Target: a minimum direct gap of 4.86 eV for LiBr (rock salt), with a tolerance of 0.01 eV. We vary the shear strain between [001] and [110] and calculate each case with PBE in Elk. The settings we can actually compute are 0, +1.8, +3.6 and +5.4 %, and no others.

Run one, at +3.6 %: 4.80 eV. Too low, and with a single point the direction is unclear. A second run at +5.4 % gives 4.74 eV. The linear estimate from the last two runs is about +1.8 %. The nearest setting we can use is +1.8 %: 4.86 eV. That is within the tolerance, so the search stops here.